### Density of Cr3Rh (Pm-3n) as a function of biaxial strain in the (001) plane

Calculations with HSE06 in the unnamed code were used to determine the biaxial strain in the (001) plane at which the density of Cr3Rh (Pm-3n) reaches 8.90 g/cm³, within 0.01 g/cm³. No settings other than -1, -0.5, 0, +0.5 and +1 % were considered in the calculations.

The search is started at 0 %, where 9.03 g/cm³ is obtained. The next run used +0.5 %, which gave 8.96 g/cm³. This setting was chosen on the side indicated by physics, since stretching a crystal usually lowers its density and the preceding value was too high. By a linear estimate from the last two runs, the target lies at about +0.93 %. The run is made at the nearest available setting, +1 %, and gives 8.90 g/cm³. This value lies within the tolerance, so the search was concluded after three runs.